Among 12 crystals of space group P-1, a crystal is sought whose mean nearest-neighbour distance equals 1.995 Å, within 0.040 Å. Each candidate is calculated in turn with MACE-MPA-0 in MACE.

Known values of the mean atomic mass for all candidates appear in the table below.

```
candidate      mean atomic mass (u)
TaAlO4                        45.32
LiZnP2HO7                     20.61
Ca3CdC4O12                    23.63
Sb4S5O5                       51.95
LaB2ClO4                      32.50
CuPbF6                        48.09
MgZnO2                        30.42
Li4TeO5                       23.54
SrCdAs2O7                     41.99
Si4GeSn                       50.61
ReSb4                        134.65
Sc2Al4GaInO12                 28.72
```

Among crystals of space group P-1, a higher mean atomic mass has mostly gone with a larger mean nearest-neighbour distance in earlier results. The choice of candidate follows this.

As a starting point, Ca3CdC4O12 is calculated, giving a mean nearest-neighbour distance of 1.509 Å. Too low a result leads to Sb4S5O5, a candidate with a higher mean atomic mass (51.95 u). The calculation gives 2.167 Å. According to a linear estimate from the last two results, the target corresponds to a mean atomic mass of about 44.55 u. The nearest remaining candidate is TaAlO4, at 45.32 u, which yields 1.857 Å. Because the last result is too low, Si4GeSn is chosen next for its higher mean atomic mass, 50.61 u. It yields 2.413 Å. A lower mean atomic mass is needed after this high result, and CuPbF6, at 48.09 u, is calculated next, giving 2.010 Å. In total five runs were needed to find the crystal that was looked for.